One of 13 gold-doped crystals with a change in volume per atom of 1.5 %, within a tolerance of 0.1 %, is sought. The candidates are calculated in turn with EAM, using LAMMPS. Values of the distance to the site's neighbours are available from earlier calculations for all candidates and are summarised in the following table.

<table>
<tr><th>candidate</th><th>crystal structure</th><th>defect</th><th>mean distance to neighbours (Å)</th></tr>
<tr><td>Fe2Co3Ni3</td><td>P-4m2</td><td>Au-doped, cell of 32 atoms</td><td>2.57</td></tr>
<tr><td>Al3Ag</td><td>C2/m</td><td>Au-doped, cell of 36 atoms</td><td>2.86</td></tr>
<tr><td>NiPd5</td><td>P-3m1</td><td>Au-doped, cell of 24 atoms</td><td>2.76</td></tr>
<tr><td>TiPt3</td><td>P6_3/mmc</td><td>Au-doped, cell of 32 atoms</td><td>2.82</td></tr>
<tr><td>FeNi</td><td>P4/mmm</td><td>Au-doped, cell of 32 atoms</td><td>2.58</td></tr>
<tr><td>Fe6CoPt</td><td>P4/mmm</td><td>Au-doped, cell of 32 atoms</td><td>2.50</td></tr>
<tr><td>PtMo3</td><td>Pm-3n</td><td>Au-doped, cell of 32 atoms</td><td>2.83</td></tr>
<tr><td>AlPt3</td><td>Cu3Au type</td><td>Au-doped, cell of 32 atoms</td><td>2.79</td></tr>
<tr><td>Mo</td><td>bcc</td><td>Au-doped, cell of 32 atoms</td><td>2.74</td></tr>
<tr><td>Cu</td><td>hcp</td><td>Au-doped, cell of 36 atoms</td><td>2.60</td></tr>
<tr><td>Cu4Pd</td><td>C2/m</td><td>Au-doped, cell of 30 atoms</td><td>2.62</td></tr>
<tr><td>Fe</td><td>fcc</td><td>Au-doped, cell of 27 atoms</td><td>2.60</td></tr>
<tr><td>CuPt</td><td>R-3m</td><td>Au-doped, cell of 32 atoms</td><td>2.65</td></tr>
</table>

In earlier results for gold-doped crystals, the change in volume per atom mostly falls as the distance to the site's neighbours rises, a larger distance to the site's neighbours going with a smaller change in volume per atom. This trend guides the selection. As the first candidate, Au-doped AlPt3 is taken. Its change in volume per atom comes out as 0.4 %. The value is too low. The next candidate is therefore Au-doped Fe2Co3Ni3, whose distance to the site's neighbours is smaller, at 2.57 Å, and for which 1.5 % is obtained. This crystal is therefore the one that was sought, and the search ends.